To locate the pressure that brings the lattice parameter a of Ti3TaSi4 (Pmmm) to 3.535 Å (tolerance 0.002 Å), we carried out a series of PET-MAD-S 1.6 calculations with UPET. Calculations are available only at the following settings: 0, 1.5, 3 and 4.5 GPa.

The first run, at 0 GPa, gives 3.564 Å. Because pressure usually shortens the lattice parameters, a value that is too high indicates on which side the target lies. The next run was therefore made at 1.5 GPa and yielded 3.553 Å. Drawing a straight line through the two most recent runs gives an estimate of about 4.0 GPa. The nearest setting available is 4.5 GPa, which yields 3.534 Å. This lies within the tolerance of the target value, and the search therefore stops here.

For reference, all calculations are collected below in the sequence in which they were carried out.

| pressure (GPa) | a (Å) |
|---|---|
| 0 | 3.564 |
| 1.5 | 3.553 |
| 4.5 | 3.534 |